## Determination of the pressure that yields a prescribed longitudinal speed of sound in BaF2 (fluorite)

Calculations with PBEsol in VASP 6.6.1 are used to find the pressure for which BaF2 (fluorite) attains a longitudinal speed of sound of 4.79 km/s, to within 0.04 km/s. The settings considered here are restricted to 0, 4, 8 and 12 GPa.

At 0 GPa, a value of 4.39 km/s is obtained.

The first calculation used the setting at one end of the range and gave a value below the target. The search was accordingly restricted to the remaining side, where 4 GPa yielded 4.67 km/s.

The last step went in the right direction but not far enough, so 12 GPa is tried next. It gives 5.06 km/s.

A straight line through the last two runs reaches the target at about 6.5 GPa. The nearest available setting, 8 GPa, gives 4.89 km/s.

The results for 4 GPa and 8 GPa lie on either side of 4.79 km/s, and no other settings are available between them. Since both miss the tolerance, the search is concluded without success. The closer result, 4.89 km/s, belongs to 8 GPa, and a linear estimate places the target near 6.2 GPa.

A complete list of the runs, arranged chronologically, is given in the following table.

| pressure (GPa) | longitudinal speed of sound (km/s) |
|---|---|
| 0 | 4.39 |
| 4 | 4.67 |
| 12 | 5.06 |
| 8 | 4.89 |